The 11 films that contain cadmium considered here are calculated one at a time with PBEsol in SIESTA, until one gives a work function of 4.703 eV within 0.060 eV. The mean nearest-neighbour distance of each candidate is known from earlier calculations and is listed below.

| candidate | crystal structure | film | mean nearest-neighbour distance (Å) |
|---|---|---|---|
| Mn2CdO3(110) | – | 9 Å, Cd at the surface | 2.086 |
| LiCd(111) | Fd-3m | 15.3 Å | 2.805 |
| Mg9Cd6Sn5(0001) | – | 13 Å, Cd at the surface | 3.093 |
| Cd3Ge2(111) | – | 13 Å, Ge at the surface | 2.983 |
| SrCdSi3(100) | I4mm | 7.0 Å | 2.652 |
| MgCd2O3(10-10) | P-3m1 | 11.2 Å | 2.153 |
| CaCd3(111) | – | 13 Å, Ca at the surface | 3.127 |
| InCd3(010) | Immm | 11.1 Å | 2.947 |
| Cd2TeSe(100) | P4/nmm | 6.2 Å | 2.778 |
| Ca3Cd15Bi2(111) | – | 13 Å, Bi at the surface | 3.085 |
| CdO(110) | rock salt | 8.3 Å | 2.287 |

Among films that contain cadmium, a larger mean nearest-neighbour distance has mostly gone with a smaller work function in earlier results, and the choice is guided by this. The search begins with InCd3(010), which gives 3.773 eV. With the result below the target, CdO(110) follows, having a mean nearest-neighbour distance of 2.287 Å, which is smaller. Its result is 4.704 eV. This crystal meets the target within the tolerance and is the one sought, found after two runs.